This entry records a search for the pressure at which Sc2GaPt8Sb (R3m) attains a mean nearest-neighbour distance of 2.6821 Å to within 0.0010 Å, using PBEsol in VASP. For this question the available runs cover 0, 3, 6 and 12 GPa only.

The first run, at 0 GPa, gives 2.6962 Å. Given that pressure usually brings the atoms closer together, a result that is too high calls for a move toward 6 GPa. The run there gives 2.6826 Å. With this the result falls inside the tolerance, so no further runs are needed.